Problem: which of the 15 crystals of space group I4/mmm that contain aluminium has a basal-plane product of resistivity and mean free path of 19.9 ×10⁻¹⁶ Ω m², to within 0.4 ×10⁻¹⁶ Ω m²? The basal-plane product of resistivity and mean free path is calculated with PBE in VASP 6.6.1, one candidate at a time.

For reference, earlier calculations provide the volume per atom of every candidate:

```
candidate  volume per atom (Å³)
Al2Co                     12.89
Al3Ru2                    13.81
NbAl3                     16.04
Al2Co2Cu                  12.27
BaAl4                     23.77
LaAl4                     21.32
TiAl3                     15.93
TiTaAl2                   16.41
AlNi2Se2                  17.70
HfAl3                     17.19
Al2CoNi2                  11.64
Al3Os2                    13.96
Al3Mo2                    15.50
SrAl4                     22.36
TiAl2W                    15.62
```

In earlier results for crystals of space group I4/mmm that contain aluminium, the volume per atom and basal-plane product of resistivity and mean free path mostly rise together, a larger volume per atom going with a larger basal-plane product of resistivity and mean free path. This shapes the choice. The calculation for TiAl2W, taken first, gives 15.7 ×10⁻¹⁶ Ω m². Too low, so TiTaAl2 is tried next, with its larger volume per atom of 16.41 Å³. Result: 10.7 ×10⁻¹⁶ Ω m². TiTaAl2 does not follow the rule of thumb: its result lies further from the target. Other factors besides the volume per atom matter, and we continue. Since the value falls short of the target, we choose a larger volume per atom: AlNi2Se2 (17.70 Å³), which gives 10.5 ×10⁻¹⁶ Ω m². Contrary to the rule of thumb, AlNi2Se2 took the result further from the target. The volume per atom alone does not decide the matter, and we go on. Since the value falls short of the target, we choose a larger volume per atom: LaAl4 (21.32 Å³), which gives 14.6 ×10⁻¹⁶ Ω m². Too low. We therefore take SrAl4, whose volume per atom is larger (22.36 Å³), and obtain 16.8 ×10⁻¹⁶ Ω m². Since the value falls short of the target, we choose a larger volume per atom: BaAl4 (23.77 Å³), which gives 19.6 ×10⁻¹⁶ Ω m². That matches the target within the tolerance, and the search is complete after six runs.